The minimum optical phonon frequency of crystals of space group I-4m2 and the search for a target value

For 10 crystals of space group I-4m2, a minimum optical phonon frequency of 90 cm⁻¹ is sought, within 4 cm⁻¹. One candidate at a time is calculated, using PBEsol in GPAW. The mean atomic mass of each candidate is available beforehand. It is shown here.

```
candidate,mean atomic mass (u)
Si2PbC3,49.9
ZrHfO4,55.6
Al3As2P,43.6
Cd2HgS3,86.9
Cd2HgTe3,134.7
ScTaO4,48.3
ZnHg2Te3,141.6
Cd2HgSe3,110.4
AlIn2AsN2,59.9
Ga2InSb3,103.3
```

Earlier results are available for crystals of space group I-4m2. They show that those with a higher mean atomic mass mostly have a lower minimum optical phonon frequency, and the candidates are chosen accordingly. For Cd2HgS3, taken first, a minimum optical phonon frequency of 33 cm⁻¹ is found. Too low a value is found. Next comes Al3As2P, whose mean atomic mass is lower, at 43.6 u. The result is 88 cm⁻¹. This is the crystal that was looked for, and the search ends.